Goal: a transverse speed of sound of 3.3 km/s, within 0.1 km/s. Candidates: 12 crystals that contain oxygen. Method: CHGNet 0.3.0 in the chgnet package, one candidate per run. For every candidate, we already know the mean atomic mass:

```
candidate                  mean atomic mass (u)
BaTaO3 (cubic perovskite)                 73.26
Cd5CoO6 (P3m1)                            59.75
Ca3TiCoO6 (R-3c)                          29.37
Sc2Si2O7 (C2/m)                           23.46
TaNb2VO8 (P-1)                            45.47
CrReO6 (P4/mmm)                           41.77
NiCuO4 (Imma)                             31.04
CdCO3 (R-3c)                              34.48
CaCuO2 (P4/mmm)                           33.91
Ba2Fe2Se2OF2 (I4/mmm)                     66.48
HfPbO3 (cubic perovskite)                 86.74
LaPrV2O6 (P4/mmm)                         47.77
```

We use a trend from earlier results. In crystals that contain oxygen, the transverse speed of sound is mostly lower when the mean atomic mass is higher. First candidate: HfPbO3. Result: 2.4 km/s. Too low. We move to a lower mean atomic mass and pick Cd5CoO6, whose mean atomic mass is 59.75 u. This gives 1.9 km/s. For Cd5CoO6, the value moved the wrong way. The mean atomic mass alone does not decide the result. We continue. Since the result is too low, we choose a crystal with a lower mean atomic mass. This is Ca3TiCoO6, at 29.37 u. Its result is 3.4 km/s. That matches the target. The search stops here.